At what pressure does the width of the top valence band of GaAlAs2 (R3m) reach 3.2 eV, within 0.1 eV? We answer this with r2SCAN calculations in the unnamed code. Only a fixed set of settings can be run: 0, 3, 30, 50 and 75 GPa.

The first run, at 0 GPa, gives 2.1 eV. The first run sat at one end of the settings, and the value was too low. There is nowhere to go but the other way. So the next run uses 3 GPa, which gives 2.2 eV.

Using a straight line through the last two runs, we expect the target near 33.0 GPa. The closest setting is 30 GPa, and it gives 2.8 eV. The linear estimate from the last two runs is about 48.0 GPa. The nearest setting is 50 GPa. There we get 3.2 eV. That falls within the tolerance. We are done after four runs.